The volume per atom of Zn3CdSeS3 (P3m1) as a function of biaxial strain in the (0001) plane, with a search for a target value

The question is which biaxial strain in the (0001) plane brings the volume per atom of Zn3CdSeS3 (P3m1) to 24.0 Å³ within 0.1 Å³. I calculate this with PET-OMat-S in UPET. I can give results for 0, +1.5, +3 and +4.5 % only, since these are the settings at which runs are possible.

My first run is at +1.5 % and yields 23.0 Å³.

So far the result is too low, and stretching a crystal usually gives it more volume. I therefore tried +3 % next and got 23.4 Å³.

A linear estimate from the last two runs puts the target near +5.3 %, so I run at +4.5 %, the closest available setting. It gives 23.9 Å³.

That is close enough to the target of 24.0 Å³, and the search ends here.